Target: a volume per atom of 25.98 Å³ ± 0.05 Å³ for Ga5In3Se6S2 (P3m1), by adjusting the biaxial strain in the (0001) plane. Calculations: r2SCAN+D3(BJ), VASP 6.6.1. The calculations can be run at -1, 0, +1 and +2 % and at no other settings.

We start at 0 % and obtain 25.56 Å³.
The current result is too low, and stretching a crystal usually gives it more volume. The search therefore moves to +1 % and obtains 25.95 Å³.
This is within the tolerance, so the search ends.